The question is at which share of Hf replaced by In the density of HfN (rock salt) reaches 10.782 g/cm³, within 0.300 g/cm³. I approached it with PBEsol calculations in the unnamed plane-wave code. No settings other than 0, 25, 50, 75 and 100 % can be used for the runs.

At 25 %, the calculation gives 12.375 g/cm³. That is too high, and a single run does not show which way to go, so the next run was at 0 %. It gave 14.017 g/cm³. Linearly, the target would be reached at about 49 %. The nearest setting available is 50 %, and it yields 10.861 g/cm³. This lies within the tolerance, so the search ends here.